# The volume per atom of InAs (zinc blende) as a function of the share of As replaced by P

Using CP2K with LDA, runs at several settings were made to find the share of As replaced by P at which the volume per atom of InAs (zinc blende) is 25.1 Å³, within 0.1 Å³. Only the settings 0, 25, 50, 75 and 100 % were available for the runs.

Starting at 25 %, the calculation returns 27.0 Å³. Because the value is too high and the direction is not yet known, the next run was made at 0 %, and it gives 27.7 Å³. Drawing a straight line through the last two results, the target would be reached at about 93 %. The closest setting available is 100 %, and it gives 24.9 Å³. With the target between the results for 25 % and 100 %, the setting 75 %, which lies between these two, was tried next and gives 25.5 Å³. Neither 75 % nor 100 % meets the tolerance, although the target of 25.1 Å³ lies between their results and the two settings are neighbours. The closest result is 24.9 Å³, from 100 %. Drawing a straight line between both results gives about 92 % for the target.